## Mean nearest-neighbour distance of AlGaPN (R3m) as a function of thickness of a film with (11-20) faces

A target mean nearest-neighbour distance of 1.9162 Å, with a tolerance of 0.0010 Å, is set for AlGaPN (R3m). The required thickness of a film with (11-20) faces is located by calculations with PBEsol in the unnamed plane-wave code. Runs are possible only at the following settings: 5.1, 6.9, 8.6 and 10.3 Å.

A value of 1.9207 Å results from the initial run at 6.9 Å. The value exceeds the target. Since the direction is not known from a single run, a second run is made at 5.1 Å, giving 1.9161 Å. This is within the tolerance, and the search ends after two runs.